### Search for a prescribed band gap among crystals that contain lanthanum

Using the unnamed code with r2SCAN+rVV10, we screen 11 crystals that contain lanthanum one by one for a band gap of 3.9 eV within 0.2 eV. Known values of mean atomic mass for all candidates are given below.

| candidate | structure | mean atomic mass (u) |
|---|---|---|
| La2S3 | Pnma | 75 |
| La2PI2 | P-3m1 | 113 |
| LaN | P4/nmm | 76 |
| LaTiO2N | P1 | 47 |
| LaGaO3 | Imma | 51 |
| LaN | CsCl type | 76 |
| LaTiO2N | Imma | 47 |
| La2O3 | Ia-3 | 65 |
| LaTe | rock salt | 133 |
| LaNbO4 | I4_1/a | 49 |
| LaAlO3 | R-3c | 43 |

Earlier results for crystals that contain lanthanum show that a higher mean atomic mass mostly goes with a smaller band gap, which guides the choice. We start with LaTe, whose band gap comes out as 0.0 eV. To raise the result, the next candidate has a lower mean atomic mass: La2S3 at 75 u, yielding 1.3 eV. The result falls short of the target. Next is LaAlO3, with a lower mean atomic mass of 43 u, which yields 4.3 eV. The value is too high. LaNbO4, with a higher mean atomic mass (49 u), gives 4.7 eV. Contrary to the rule of thumb, LaNbO4 moved the result away from the target. The mean atomic mass alone does not decide, and the search goes on. To lower the result, the next candidate has a higher mean atomic mass: La2O3 at 65 u, yielding 3.8 eV. With this result, the crystal matching 3.9 eV is found.